Using PET-MAD-S 1.6 in UPET, I searched for the biaxial strain in the (100) plane at which the calculated mean nearest-neighbour distance of FeAsS (P2_1/c) equals 2.252 Å to within 0.002 Å. Calculations can be carried out only at the following settings: -2, -1, 0, +1 and +2 %.

The initial calculation at 0 % resulted in 2.244 Å.

It is known that stretching a crystal usually moves its atoms apart. As my value so far was too low, I moved to +1 %, where the calculation gave 2.251 Å. This lies within the tolerance around the target of 2.252 Å, so I ended the search after two runs.